Target: a volume per atom of 7.4 Å³, within 0.6 Å³, for one of 14 crystals that contain hydrogen. Calculations are done one at a time with PBE in the unnamed plane-wave code.

The mean atomic mass, already known, is listed for each candidate:

```
candidate                 mean atomic mass (u)
VH6 (Pm-3m)                                8.1
Be3H2 (P4/mbm)                             5.8
Al3Te3H2 (Pm-3m)                          58.2
MgH (P6_3/mmc)                            12.7
In3H2 (P-3m1)                             69.3
Mo6H (P-4m2)                              82.4
Bi3H2 (R-3m)                             125.8
HfH3Cl (P-3m1)                            43.4
LiBH3 (cubic perovskite)                   4.2
TiBH (P6/mmm)                             19.9
Al2H (P6/mmm)                             18.3
BeH2 (fluorite)                            3.7
OsH3 (P6_3/mmc)                           48.3
Na2Te2H (P4/mmm)                          60.4
```

Guide for the choice: in earlier results for crystals that contain hydrogen, mean atomic mass and volume per atom mostly rise together.

1. Beginning with HfH3Cl gives 12.3 Å³.
2. Since the value is too high, a crystal with a lower mean atomic mass is chosen next. This is Al2H, with 18.3 u, and it gives 15.8 Å³.
3. For Al2H the value went the wrong way. The mean atomic mass alone does not decide the outcome. To bring the value down, BeH2 is chosen (mean atomic mass 3.7 u, lower). Result: 5.1 Å³.
4. On a linear estimate, the required mean atomic mass is about 6.8 u. The nearest remaining crystal, Be3H2 with 5.8 u, gives 6.4 Å³.
5. The result lies below the target. The next candidate therefore has a higher mean atomic mass: MgH, at 12.7 u, which gives 12.7 Å³.
6. The result is above target. Next comes VH6, whose mean atomic mass is lower at 8.1 u, and it gives 7.0 Å³.

This crystal fits the target, and the search ends after six runs.